Which of 12 crystals of three elements has a Debye temperature of 336 K, within 10 K? We calculate the Debye temperature one candidate at a time with PET-OMat-S in UPET 0.3.1.

The table below lists the known mean atomic mass of each candidate.

| candidate | mean atomic mass (u) |
|---|---|
| Ti4Co3Ni (Im-3m) | 53.37 |
| Mg3InC (Pm-3m) | 39.95 |
| RuWN (P4/nmm) | 99.64 |
| Fe2PdPt (Pmm2) | 103.30 |
| TiGa2Ag (P4/mmm) | 73.80 |
| TiW3Si8 (Immm) | 68.67 |
| In3As2P (P3m1) | 87.55 |
| MnFe2Co3 (Cmmm) | 57.24 |
| Al4CuPd (P4/mmm) | 46.32 |
| HfVGe2 (R-3m) | 93.67 |
| NbMo2Si6 (C222) | 50.37 |
| Ti2NiSi6 (I4/mmm) | 35.88 |

We let earlier results guide the choice: for crystals of three elements, the Debye temperature is mostly lower where the mean atomic mass is higher.

The first candidate is MnFe2Co3, and its Debye temperature comes out as 481 K. The result exceeds the target. Next comes In3As2P, whose mean atomic mass is higher at 87.55 u, and it yields 253 K. A straight line through the last two results places the target at a mean atomic mass of about 76.52 u. Among the remaining candidates, TiGa2Ag comes nearest, with 73.80 u, and gives 335 K. The result satisfies the target 336 K, so the search ends here. It takes three runs.